Calculations with PBEsol in Quantum ESPRESSO are used to find the biaxial strain in the (0001) plane that brings the strain normal to the plane of Zr3Si3N8 (R3) to 1.302 %, within 0.100 %. Calculations are available only at the following settings: -2.4, -1.2, +1.2 and +2.4 %.

At +2.4 %, the first run yields -1.156 %.

The result is too low, and because a crystal that is stretched in a plane usually gets thinner across it, the next setting is -1.2 %. It yields 0.629 %.

A straight line through the two latest runs gives about -2.6 %. Rounded to the nearest setting, -2.4 %, the run yields 1.341 %.

With this value inside the tolerance, the search is complete after three runs.